Tuning the minimum direct gap of Zn2CdTe3 (C222_1) by biaxial strain in the (100) plane

At which biaxial strain in the (100) plane does the minimum direct gap of Zn2CdTe3 (C222_1) come to 1.38 eV, within 0.01 eV? Calculations with r2SCAN in GPAW 26.7.0 answer this. Runs are available only at the following settings: 0, +0.75, +1.5 and +2.25 %.

A first run at 0 % yields 1.55 eV. A first run at the edge of the range gave too high a value. There is nothing further out to try, so the search moves inward to +0.75 %, which yields 1.50 eV.

A straight line through the last two runs reaches the target at about +2.55 %. The nearest available setting is +2.25 %, which gives 1.38 eV. That is within the tolerance of the target, so the search ends after three runs in total.